Using VASP with rev-vdW-DF2, we determine the biaxial strain in the (001) plane at which the c-axis Drude plasma energy of Li (bcc) comes to 6.738 eV, allowing a tolerance of 0.006 eV. Runs are limited to -1.6, -0.8, +0.8 and +1.6 %, and no intermediate settings are available.

The initial calculation at -0.8 % yields 6.683 eV. Because this is below the target and one run cannot show the trend, a second run at -1.6 % is needed. It yields 6.657 eV. Drawing a straight line through the two most recent points gives about +0.89 % for the target. The closest setting we can use is +0.8 %, and it yields 6.741 eV. This agrees with the target of 6.738 eV within the tolerance, and the search ends after three runs.